**Searching over the biaxial strain in the (0001) plane for a target density in MoSeS (P-6m2)**

Using VASP with PBE+D3(BJ), we search for the biaxial strain in the (0001) plane at which the density of MoSeS (P-6m2) equals 6.091 g/cm³ within 0.020 g/cm³. Calculations can only be run at the following settings: -0.75, 0, +0.75 and +1.5 %.

We start at 0 %, which gives 6.211 g/cm³. The current value is too high, and stretching a crystal usually lowers its density. This points towards +0.75 %, where the result is 6.136 g/cm³. A linear estimate from the last two runs puts the target at about +1.20 %. The nearest setting we can use is +1.5 %, giving 6.061 g/cm³. Although 6.091 g/cm³ falls between the results for +0.75 % and +1.5 %, neither is close enough, and there is no setting between them to try. We therefore report +1.5 %, at 6.061 g/cm³, as the closest. Interpolating linearly between the two suggests the target would be reached at about +1.20 %.